# Matching a wanted mean nearest-neighbour distance within a set of crystals of space group P4/mmm

The question was which of 11 crystals of space group P4/mmm had a mean nearest-neighbour distance of 2.183 Å, within 0.020 Å. The mean nearest-neighbour distance was calculated with r2SCAN+rVV10 in the unnamed code, one candidate at a time.

The mean atomic mass of each candidate was already known and is listed in the following table.

<table>
<tr><th>candidate</th><th>mean atomic mass (u)</th></tr>
<tr><td>HfTiPb2O6</td><td>73.68</td></tr>
<tr><td>Sr2ZrNbO6</td><td>45.54</td></tr>
<tr><td>SrZr3O6</td><td>45.73</td></tr>
<tr><td>Ti5Ni3</td><td>51.93</td></tr>
<tr><td>SrTi3O6</td><td>32.72</td></tr>
<tr><td>TaVC2</td><td>63.98</td></tr>
<tr><td>Sr6GaBiO2</td><td>83.64</td></tr>
<tr><td>Sr3MgFe2O6</td><td>41.24</td></tr>
<tr><td>SrHf3O6</td><td>71.91</td></tr>
<tr><td>Ca3HgO4</td><td>48.10</td></tr>
<tr><td>Ti2NiW</td><td>84.57</td></tr>
</table>

Previous results had indicated that, among crystals of space group P4/mmm, a higher mean atomic mass usually meant a larger mean nearest-neighbour distance, and candidates were chosen with this in view.

The first candidate was SrZr3O6, whose mean nearest-neighbour distance came out at 2.205 Å. This was too high, so a crystal with a lower mean atomic mass was taken next: Sr2ZrNbO6, whose mean atomic mass was 45.54 u. It gave 2.196 Å. With this, the crystal in question had been found, and the search concluded.